To find the strain along [1-100] under uniaxial stress at which BaTiS3 (P6_3/mmc) has a transverse strain of 0.235 % (within 0.020 %), I ran PBE calculations in CP2K 2026.2. We can run the calculations at -1, -0.5, +0.5 and +1 % and at no other setting.

The first run is at +1 % and gives -0.224 %. So far the value is too low. The next setting follows from the fact that a crystal that is stretched in one direction usually shrinks across it, which points to +0.5 %. Its result is -0.113 %. Drawing a straight line through the last two results gives roughly -1.07 %. The next run is at -1 %, the nearest available setting, and gives 0.235 %. That is within the tolerance, so the search stops here.